Using ABINIT 10.8.3 with PBE, we search for the biaxial strain in the (110) plane at which Si (diamond) reaches a volume per atom of 20.18 Å³, within 0.05 Å³. Calculations are available only at the following settings: -1.6, -0.8, 0, +0.8 and +1.6 %.

We start at 0 % and obtain 20.45 Å³. The value so far is too high. Since stretching a crystal usually gives it more volume, the next setting should lie on the side this indicates, so we try −1.6 %. It gives 19.96 Å³.

Taking the last two runs and joining them with a straight line, we expect the target at roughly −0.88 %. The closest available setting, −0.8 %, gives 20.20 Å³. The result lies within the tolerance, so no further runs are needed.

All the runs discussed so far appear in the table below, listed in the order they were done.

```json
[
  {"strain (%)": 0, "volume per atom (Å³)": 20.45},
  {"strain (%)": -1.6, "volume per atom (Å³)": 19.96},
  {"strain (%)": -0.8, "volume per atom (Å³)": 20.20}
]
```